This search looks for a crystal with a bulk modulus of 175.4 GPa, within 5.0 GPa, among 8 crystals that contain aluminium. Each candidate is calculated separately with PET-OMat-S as implemented in UPET. For each candidate, the formation energy from earlier calculations is given in the following table.

```
candidate      structure  formation energy (eV/atom)
AlGa3SbAs3           R3m                       −0.29
AlGa2P2N            Imm2                       −0.45
Al7In2Ni6             R3                       −0.49
Al8CoNiRh2Ru4       Cmmm                       −0.76
Al2Ni3Sb2             Cm                       −0.33
Al3Ga3Fe2           P2/m                       −0.28
Al2Ga3Sb4P            Cm                       −0.18
Al2Fe             I4/mmm                       −0.36
```

For crystals that contain aluminium, earlier results indicate that the bulk modulus is mostly lower where the formation energy is higher. This trend is used to select the next candidate.

For the first candidate, Al3Ga3Fe2, the bulk modulus comes out as 110.3 GPa. With the value too low, the next choice is Al7In2Ni6, whose formation energy of −0.49 eV/atom is lower. The calculation gives 123.4 GPa. Since the value falls short of the target, the search moves to a lower formation energy and takes Al8CoNiRh2Ru4 (−0.76 eV/atom). Its result is 182.9 GPa. The formation energy of the wanted crystal is expected to lie between −0.76 eV/atom and −0.49 eV/atom, according to the results to date and the rule that guided the search. No untried candidate falls within these bounds, so the search ends here. The closest value, 182.9 GPa, was obtained for Al8CoNiRh2Ru4.